### Finding the pressure that gives Ni2HgSi (P4/mmm) a chosen mean nearest-neighbour distance

Our target is a mean nearest-neighbour distance of 2.457 Å for Ni2HgSi (P4/mmm), with a tolerance of 0.003 Å. The setting we vary is the pressure, and each run uses PBE in GPAW 26.7.0. Calculations are available only at the following settings: 0, 4, 8, 12 and 16 GPa.

A first run at 0 GPa yields 2.503 Å.
So far the result is too high, and pressure usually brings the atoms closer together. The search therefore moves to 4 GPa, on the side that corrects this, and obtains 2.487 Å.
From a straight line through the last two points, the target should lie near 11.5 GPa. The nearest setting we can use is 12 GPa, and it gives 2.457 Å.
That is close enough to 2.457 Å to fall within the tolerance, and the search stops after three runs.